## Finding the right volume per atom among crystals of three elements

This search goes through 11 crystals of three elements looking for a volume per atom of 10.81 Å³ (tolerance 0.40 Å³). Each candidate is calculated on its own, using PBEsol in the unnamed code. Known mean atomic mass values for the candidates:

```
candidate	mean atomic mass (u)
YAgGe (P-62m)	89.80
TaSbSe4 (Cmmm)	103.10
TiWGe (P-62m)	101.45
Ti3PtSi4 (Pm)	56.38
MgAuSn (P6_3mc)	113.33
LaInO (P4/nmm)	89.91
LaSc2N3 (P-3m1)	45.14
Co4SiGe (P-6m2)	56.07
CoAuSn4 (P4/mmm)	121.79
LiCo2Sn (Heusler)	60.88
GaB6P7 (R3m)	25.10
```

Earlier work on crystals of three elements suggests a rule of thumb: where the mean atomic mass is higher, the volume per atom is mostly larger too. We follow it here.

LiCo2Sn goes first and gives 12.53 Å³. Since the value exceeds the target, the next candidate is Co4SiGe, whose mean atomic mass is lower at 56.07 u. Its result is 10.71 Å³. So this crystal is the one the search was after. Done after two runs.